Which of the crystals that contain magnesium meets the mean nearest-neighbour distance requirement

The task is to find which of 14 crystals that contain magnesium has a mean nearest-neighbour distance of 2.024 Å, within 0.050 Å. We calculate the mean nearest-neighbour distance one candidate at a time with PBEsol in GPAW. Each candidate's mean atomic mass is already known and appears below.

| candidate | mean atomic mass (u) |
|---|---|
| MgGeSeC (R3m) | 46.98 |
| MgSiO3 (Cmcm) | 20.08 |
| Mg4Te3S (P-4m2) | 64.01 |
| Mg4SiSn (P4/mmm) | 40.67 |
| MgSiN2 (I-42d) | 20.10 |
| MgCuAgSiS4 (I-4) | 44.01 |
| MgTiO3 (R3c) | 24.03 |
| MgZnGe2O4 (Pm) | 37.37 |
| CaMg2AsN (P4/mmm) | 35.52 |
| KMgBi (P4/nmm) | 90.79 |
| MgPbBi2 (P4/mmm) | 162.37 |
| Mg2HgTe2Se (P3m1) | 97.23 |
| Mg3Te2Se (I-4m2) | 67.85 |
| Mg2Cd2Te3Se (Cm) | 91.90 |

Earlier results for crystals that contain magnesium show that a higher mean atomic mass mostly goes with a larger mean nearest-neighbour distance. This guides the choice of the next candidate.

The search begins with MgSiN2. Its mean nearest-neighbour distance comes out at 1.844 Å. That is too low, so the next candidate has a higher mean atomic mass: CaMg2AsN, at 35.52 u. It gives 2.341 Å. A linear estimate places the target at about 25.68 u in mean atomic mass, so we run MgTiO3, whose mean atomic mass of 24.03 u is nearest. The result is 1.894 Å. The search ends without a match. The results so far and the search rule put the wanted crystal at a mean atomic mass between 24.03 u and 35.52 u, but no untried candidate falls in that range. The closest result belongs to MgTiO3, at 1.894 Å.